### Biaxial strain in the (001) plane as a control on the mean nearest-neighbour distance of AlBN2 (P-4m2)

At which biaxial strain in the (001) plane does the mean nearest-neighbour distance of AlBN2 (P-4m2) come to 1.6792 Å, within 0.0006 Å? Calculations with PBE+D3(BJ) in VASP 6.6.1 are used to answer this. The available settings were limited to -1.5, -1, -0.5 and 0 %.

At 0 %, the first run yields 1.6919 Å. The value so far is too high. Since stretching a crystal usually moves its atoms apart, the next setting is -0.5 %, which gives 1.6877 Å. From a linear estimate through the last two runs, the target lies near -1.51 %, so the next run is at -1.5 %, the closest setting available. It gives 1.6792 Å. With this value inside the tolerance, the search stops after three runs.

Below, the runs are collected in the order in which they were performed.

```
strain (%)  mean nearest-neighbour distance (Å)
0                                        1.6919
-0.5                                     1.6877
-1.5                                     1.6792
```